### Strain along [001] under uniaxial stress required for a target volume per atom in Mg2CdPI2Cl (P4/mmm)

At which strain along [001] under uniaxial stress does Mg2CdPI2Cl (P4/mmm) have a volume per atom of 25.444 Å³, within 0.030 Å³? This is determined with PET-OMAD-S calculations in UPET. Permitted settings for the runs are -2, -1, 0, +1 and +2 %. Intermediate values are not available.

Starting at 0 % gives 25.746 Å³. Stretching a crystal usually gives it more volume. As the value is too high, -1 % is the next setting to try. It gives 25.597 Å³. A linear estimate from the last two runs puts the target at about -2.0 %. The run at -2 %, the closest setting, gives 25.441 Å³. That meets the target within the tolerance. The search stops here after three runs.